We search among 9 crystals of three elements for one whose effective electron mass equals 0.246 mₑ to within 0.030 mₑ. Each candidate is calculated in turn, using PBEsol in VASP.

Each candidate's band gap is available from earlier calculations, and the table that follows sets these values side by side.

```json
[
  {"candidate": "NaInF4 (R-3m)", "band gap (eV)": 4.1},
  {"candidate": "BaB2S4 (Cc)", "band gap (eV)": 2.5},
  {"candidate": "LaScO3 (Pnma)", "band gap (eV)": 3.9},
  {"candidate": "Zr3HfO8 (R-3m)", "band gap (eV)": 3.4},
  {"candidate": "Na2HgS2 (I4/mmm)", "band gap (eV)": 1.5},
  {"candidate": "K2TeCl6 (P2_1/c)", "band gap (eV)": 2.8},
  {"candidate": "K8Se3S (Pm-3m)", "band gap (eV)": 2.1},
  {"candidate": "Ag5BrCl4 (C2/m)", "band gap (eV)": 0.6},
  {"candidate": "NaMnF3 (cubic perovskite)", "band gap (eV)": 1.0}
]
```

The choice of candidates is guided by what earlier results show for crystals of three elements, namely that those with a larger band gap mostly have a larger effective electron mass.

Our first calculation is for Zr3HfO8, and it returns an effective electron mass of 0.813 mₑ.

Being above the target, the result points toward a smaller band gap, so we calculate NaMnF3 (1.0 eV) and find 0.544 mₑ.

Because the last value is too high, the next candidate should have a smaller band gap. Ag5BrCl4, at 0.6 eV, is chosen and yields 0.235 mₑ.

This is within the tolerance around the target of 0.246 mₑ, so the crystal sought has been found.